**Screening crystals of space group P-43m that contain germanium for a given lattice parameter a**

This section searches 8 crystals of space group P-43m that contain germanium for a lattice parameter a of 5.64 Å within 0.05 Å, calculating one candidate after another with SevenNet-l3i5 in SevenNet 0.13.0.

The following table gives the known mean atomic mass of all candidates.

| candidate | mean atomic mass (u) |
|---|---|
| Hf3GeO8 | 61.3 |
| V4Co4Si3Ge | 49.7 |
| V4Co4SiGe3 | 57.1 |
| Mn8Ru4SiGe3 | 68.1 |
| Ge3Sn4C | 88.1 |
| Ca4MgGe4Pb3 | 91.4 |
| Ca4Mg3Ge4Pb | 60.9 |
| SiGe7 | 67.1 |

In earlier results for crystals of space group P-43m that contain germanium, the lattice parameter a mostly rises with the mean atomic mass: a higher mean atomic mass goes with a larger lattice parameter a. The candidates are chosen accordingly.

The first candidate is Mn8Ru4SiGe3, with a lattice parameter a of 5.88 Å. The value is above the target, which calls for a lower mean atomic mass. Hf3GeO8, at 61.3 u, gives 5.07 Å. From a straight line through the two latest results, the mean atomic mass sought is about 66.1 u, so SiGe7, whose mean atomic mass of 67.1 u is nearest among those remaining, is calculated next. It gives 5.71 Å. The search ends without a result. From the results so far and the rule that guided the search, the wanted crystal should have a mean atomic mass between 61.3 u and 67.1 u. No untried candidate lies in this range. The closest result is that of SiGe7, 5.71 Å.